A target surface energy among films with (001) faces that contain bismuth

Which of 8 films with (001) faces that contain bismuth has a surface energy of 0.47 J/m², within 0.02 J/m²? The surface energy is calculated with r2SCAN in VASP 6.6.1, one candidate at a time.

The table lists the mean nearest-neighbour distance for each candidate, taken from earlier calculations.

| candidate | crystal structure | film | mean nearest-neighbour distance (Å) |
|---|---|---|---|
| Ni3Sn2Bi2(001) | C2/m | 10.5 Å | 2.5714 |
| BiS2(001) | C2/m | 4.4 Å | 2.3835 |
| LaBi(001) | rock salt | 9.8 Å | 3.2774 |
| BiVO4(001) | I4_1/a | 11.6 Å | 1.8232 |
| NaBiF6(001) | Fm-3m | 4.3 Å | 2.0360 |
| BiPO4(001) | Cmcm | 7.2 Å | 1.6640 |
| CaBi2(001) | Cmcm | 9.0 Å | 3.1245 |
| LuBi(001) | rock salt | 15.3 Å | 3.0593 |

Earlier results for films with (001) faces that contain bismuth link mean nearest-neighbour distance and surface energy: where the mean nearest-neighbour distance is larger, the surface energy is mostly higher. This rule guides the search.

Calculated first, BiS2(001) gives a surface energy of 0.12 J/m². That lies below the target. Choosing a larger mean nearest-neighbour distance leads to LaBi(001), at 3.2774 Å, which gives 0.51 J/m². Linear estimate from the last two results: a mean nearest-neighbour distance of about 3.1857 Å. The closest remaining candidate is CaBi2(001), at 3.1245 Å, giving 0.48 J/m². This crystal meets the target within the tolerance, which ends the search.